Among 10 crystals that contain ruthenium, a crystal is sought whose volume per atom equals 12.855 Å³, within 0.100 Å³. Each candidate is calculated in turn with r2SCAN in GPAW. The table below gives the mean atomic mass of each candidate, which is available in advance.

| candidate | structure | mean atomic mass (u) |
|---|---|---|
| RuWN | P4/nmm | 99.6 |
| La3Ru8B6 | Fmmm | 75.9 |
| TiTaRu2 | Heusler | 107.7 |
| Al2NiRu | Heusler | 53.4 |
| KLaRu2O6 | Imm2 | 47.6 |
| TaNbRu6 | P4/mmm | 110.0 |
| Ru2SiGe | P3m1 | 75.7 |
| NiRuGe2 | Pmn2_1 | 76.3 |
| TiNb4Ru5 | P4/mmm | 92.5 |
| Sr2HfRuO6 | C2/m | 55.1 |

Previous results show a trend within crystals that contain ruthenium: a higher mean atomic mass mostly goes with a larger volume per atom. The search uses this to choose.

For the first candidate, TaNbRu6, the volume per atom comes out as 14.565 Å³.

This is too high, so a crystal with a lower mean atomic mass comes next: La3Ru8B6, whose mean atomic mass is 75.9 u. It gives 14.055 Å³.

Because the last result is too high, Sr2HfRuO6 is chosen next for its lower mean atomic mass, 55.1 u. It yields 12.905 Å³.

This crystal is therefore the one sought, and the search ends.